How the mean nearest-neighbour distance of LaAlO3 (Imma) responds to pressure

The target is a mean nearest-neighbour distance of 2.0069 Å for LaAlO3 (Imma), with a tolerance of 0.0008 Å. The setting varied is the pressure. Each run uses PET-OMAD-S+D3(BJ) in UPET. Runs were possible only at the settings 0, 1.5, 3 and 4.5 GPa.

The first run, at 4.5 GPa, gives 2.0009 Å. The result so far is too low. It is known that pressure usually brings the atoms closer together. The next run therefore uses 3 GPa. It gives 2.0049 Å. The result moved toward the target but fell short. We continue to 0 GPa. This gives 2.0128 Å. The target lies between the results at 0 GPa and 3 GPa. The next run is at 1.5 GPa, between them. It gives 2.0090 Å. No setting meets the target of 2.0069 Å. The neighbouring settings 1.5 GPa and 3 GPa give results on either side of it, but neither lies within the tolerance. The closer of the two is 3 GPa, with 2.0049 Å. A straight line between the two results reaches the target at about 2.3 GPa.